I wanted to find the biaxial strain in the (110) plane at which the density of PdCu3N (Pm-3m) reaches 8.93 g/cm³, within 0.02 g/cm³, using WC calculations in Quantum ESPRESSO 7.5. My runs are restricted to a fixed set of settings, namely -1.5, 0, +1.5 and +3 %.

The first run, at 0 %, gave 9.22 g/cm³. At this point the result is too high. I know that stretching a crystal usually lowers its density, so the next setting to try is +1.5 %. It gave 9.08 g/cm³. The linear estimate from the two latest runs is +3.1 %. Taking the nearest setting, +3 %, I obtained 8.94 g/cm³. The result lies within the tolerance of the target, so no further runs are needed.